**Selecting among crystals of space group I4/mmm by c-axis thermal expansion coefficient at 300 K**

Which of 10 crystals of space group I4/mmm has a c-axis thermal expansion coefficient at 300 K of 11.5 ×10⁻⁶/K, within 0.2 ×10⁻⁶/K? We answer this by calculating the c-axis thermal expansion coefficient at 300 K of one candidate after another with PBEsol in Quantum ESPRESSO.

Earlier calculations provide the shear modulus of each candidate, listed as follows.

```
candidate  shear modulus (GPa)
Sc3GaN4                  146.6
YAu2                      43.0
NbAl3                    111.0
TiAl3                     92.6
MoSi2                    191.4
Sc3AlN4                  166.0
NbW2                     123.3
YAg2                      33.6
Sc3InN4                  139.3
BaCu2Se2                  25.3
```

Among crystals of space group I4/mmm, a higher shear modulus mostly goes with a smaller c-axis thermal expansion coefficient at 300 K, according to earlier results. The search uses this trend.

As the first candidate, Sc3GaN4 has a c-axis thermal expansion coefficient at 300 K of 8.9 ×10⁻⁶/K.

This is below the target, so a crystal with a lower shear modulus is next: TiAl3, with 92.6 GPa. It gives 10.6 ×10⁻⁶/K.

Since the result falls short of the target, the next candidate has a lower shear modulus. This is YAu2 (43.0 GPa), which gives 10.1 ×10⁻⁶/K.

Against the rule of thumb, YAu2 leads away from the target, indicating that the shear modulus alone does not decide the result. We continue the search. Being below the target, the result calls for a lower shear modulus. The next candidate, BaCu2Se2 at 25.3 GPa, gives 14.6 ×10⁻⁶/K.

A straight line through the two most recent results meets the target at a shear modulus near 37.5 GPa. The nearest remaining candidate, YAg2 with 33.6 GPa, gives 11.4 ×10⁻⁶/K.

With a result matching 11.5 ×10⁻⁶/K, this crystal is the one sought, identified after five runs.